The task is to find the pressure at which SrO (rock salt) has a lattice parameter a of 5.092 Å, to within 0.010 Å. The answer is sought through r2SCAN calculations in VASP. Runs can be performed only at 0, 5, 10 and 20 GPa.

The first calculation, at 0 GPa, yields 5.169 Å. The value so far is too high. Since pressure usually shortens the lattice parameters, the next setting is 10 GPa, which gives 5.021 Å. A linear estimate from the last two results places the target near 5.2 GPa. The closest setting that can be used is 5 GPa, which yields 5.088 Å. This falls within the tolerance of the target, so the search ends.